This search aims to identify, among 9 crystals of space group P-4m2, one whose band gap equals 1.08 eV within 0.10 eV. The band gap of each candidate is computed individually with AM05 in Quantum ESPRESSO 7.5. Structural relaxation had been performed separately, with PBEsol, before the values reported here were computed. Values of mean atomic mass, already available for each candidate, are as follows.

```
candidate  mean atomic mass (u)
ZrTiSe4                    75.8
Al4Bi3As                  101.2
NbV5Pt2                    92.2
ZrTiO4                     33.8
Al4AsP3                    34.5
ZrTiS4                     44.6
Ga2AsP                     61.3
LuTaO4                     70.0
Nb5VPt2                   113.2
```

Among crystals of space group P-4m2, earlier results indicate that a higher mean atomic mass mostly goes with a smaller band gap. The search uses this as a guide.

For NbV5Pt2, the first candidate, the result is 0.00 eV. To bring the result up, a candidate with a lower mean atomic mass is needed. The next calculation is for Ga2AsP, with a mean atomic mass of 61.3 u, and gives 1.05 eV. This crystal is therefore the one sought, and the search ends here.